This search covers 8 crystals of space group I-42d that contain phosphorus. The target is an effective hole mass of 0.162 mₑ, with a tolerance of 0.040 mₑ, and I calculate the candidates singly with PBEsol in VASP. Earlier calculations already provide the band gap of each candidate. I list these values here.

<table>
<tr><th>candidate</th><th>band gap (eV)</th></tr>
<tr><td>MgPbP2</td><td>0.42</td></tr>
<tr><td>CuPN2</td><td>1.77</td></tr>
<tr><td>ZnSiP2</td><td>1.17</td></tr>
<tr><td>MgSiP2</td><td>1.15</td></tr>
<tr><td>LiPN2</td><td>3.64</td></tr>
<tr><td>ZnP2C</td><td>0.71</td></tr>
<tr><td>CdSnP2</td><td>0.36</td></tr>
<tr><td>MgGeP2</td><td>1.29</td></tr>
</table>

Earlier results for crystals of space group I-42d that contain phosphorus show that those with a larger band gap mostly have a larger effective hole mass, and I used this to guide my choice.

The first candidate is MgGeP2, with an effective hole mass of 0.267 mₑ.

Since the result is too high, I moved to MgSiP2, whose band gap is smaller at 1.15 eV. The result is 0.338 mₑ.

For MgSiP2 the value moved the wrong way, contrary to what the rule of thumb suggests. So the band gap does not decide everything, and I carry on. Since the result is too high, I moved to ZnP2C, whose band gap is smaller at 0.71 eV. The result is 0.336 mₑ.

The value is above the target. I therefore chose MgPbP2, with its smaller band gap of 0.42 eV, and got 0.157 mₑ.

I therefore ended the search here, since this is the crystal I set out to find.